We sought the biaxial strain in the (010) plane at which the mean nearest-neighbour distance of WMo3S8 (Imm2) reaches 2.4103 Å, within 0.0010 Å, using PBE+D3(BJ) calculations in VASP 6.6.1. Only the settings -2, -1, 0, +1 and +2 % are accessible in the present set of runs.

At +1 %, the initial calculation yields 2.4067 Å.

At this stage the result was too low. It is known that stretching a crystal usually moves its atoms apart, so +2 % was chosen next, giving 2.4136 Å. Neither +1 % nor +2 %, which are neighbouring settings, gives a result within the tolerance, although the target of 2.4103 Å lies between their values. The closest result is that of +2 %, namely 2.4136 Å. A linear estimate between the two points gives about +1.5 %.